For Rh3Pb2S2 (R-3m), the biaxial strain in the (0001) plane is varied until the mean nearest-neighbour distance equals 2.4611 Å within 0.0005 Å. Each run is a PBEsol calculation in GPAW. The set of permitted settings is -2, -1, 0, +1 and +2 %. Runs outside this set are not possible.

The search starts at 0 %, which gives 2.4639 Å.
Status: too high. Because stretching a crystal usually moves its atoms apart, the search moves to -2 %, which yields 2.4587 Å.
Drawing a straight line through the last two points puts the target near -1.1 %. The run at -1 %, the closest available setting, gives 2.4612 Å.
The result meets the target of 2.4611 Å within tolerance. The search ends after three runs.

Runs described above, in the order in which they were made:

\begin{tabular}{lr}
\hline
strain (\%) & mean nearest-neighbour distance (Å) \\
\hline
0 & 2.4639 \\
-2 & 2.4587 \\
-1 & 2.4612 \\
\hline
\end{tabular}